### Which share of Ga replaced by In gives GaAlP2 (R3m) the lattice parameter c I want

The question here is which share of Ga replaced by In gives GaAlP2 (R3m) a lattice parameter c of 19.36 Å, within 0.04 Å. I calculated it with PBEsol in the unnamed plane-wave code. The only settings available for runs are 0, 33.3, 66.7 and 100 %.

The first run, at 0 %, gives 18.90 Å.

Since the starting setting was already an extreme one and the result was too low, I could only move in one direction. The next run, with 66.7 %, gives 19.37 Å. That is close enough to 19.36 Å, so I ended the search here.